Target: a band gap of 2.0 eV, within 0.1 eV, among 15 crystals that contain carbon. Calculations are rVV10 in the unnamed plane-wave code, one candidate per run.

Here is the mean nearest-neighbour distance of each candidate, as known from earlier work:

```
candidate,mean nearest-neighbour distance (Å)
ZrSi4Ge2C3 (P3m1),2.1174
H3C4S (P2_1/c),1.2053
PbH9C3Cl (P2_1/m),1.2947
CS2 (Pa-3),1.5638
TeH2C6S2I2 (P-1),1.5307
CS2 (Pbcn),1.5639
H9C11O (P-1),1.1478
GeSnC2 (P-6m2),2.0004
GeSn5C4 (R3m),2.2714
Zr2NbCN2 (Pm),2.2092
Si4Ge2PbC3 (P3m1),2.1240
Zr2Si4C5 (R-3m),2.0134
GePb4C3 (P3m1),2.4040
HfSiSnC (R3m),2.2367
PbH22C16Br6N2F2 (P-1),1.3423
```

Earlier results for crystals that contain carbon show that those with a larger mean nearest-neighbour distance mostly have a smaller band gap. I use this to choose the next candidate.

1. I started with Si4Ge2PbC3 and got 0.0 eV.
2. To bring the value up I chose TeH2C6S2I2, whose mean nearest-neighbour distance of 1.5307 Å is smaller. Its result is 0.5 eV.
3. Below target. Next candidate: H9C11O, mean nearest-neighbour distance 1.1478 Å, which is smaller. It gives 2.0 eV.

Close enough to 2.0 eV. This is the one.